The question is at which biaxial strain in the (001) plane the density of In2SiGeO7 (Cm) comes to 5.39 g/cm³, within 0.01 g/cm³. It was answered by calculations with PBEsol using VASP 6.6.1. No settings other than -2.25, -1.5, -0.75 and 0 % can be used in the calculations.

The search was begun at 0 %, where 5.35 g/cm³ was obtained. Because stretching a crystal usually lowers its density, a value that is too low indicates on which side the next setting should lie. Accordingly, -1.5 % was tried, with a result of 5.43 g/cm³. A straight line through the last two runs reaches the target at about -0.75 %. The nearest available setting, -0.75 %, gave 5.39 g/cm³. As this falls within the tolerance, no further settings were examined.